# Crystals of space group Pmma that contain nitrogen screened for a target band gap

Which of 8 crystals of space group Pmma that contain nitrogen has a band gap of 0.6 eV, within 0.1 eV? The band gap is calculated for one candidate at a time, with rev-vdW-DF2 in VASP 6.6.1. The table below lists the formation energy of every candidate, taken from earlier calculations.

```
candidate  formation energy (eV/atom)
InBN2                           −0.02
GaAlN2                          −0.61
AlPN2                           −0.22
BSbN2                            0.22
GaBN2                           −0.50
InAlN2                          −0.24
AlBN2                           −0.92
ScBN2                           −0.98
```

The choice is guided by earlier results for crystals of space group Pmma that contain nitrogen, which show that those with a higher formation energy mostly have a smaller band gap. We begin with InBN2, which gives 0.3 eV. Since the value lies below the target, InAlN2 follows, with its lower formation energy of −0.24 eV/atom. It yields 0.7 eV. This crystal is therefore the one that was sought, and the search ends here.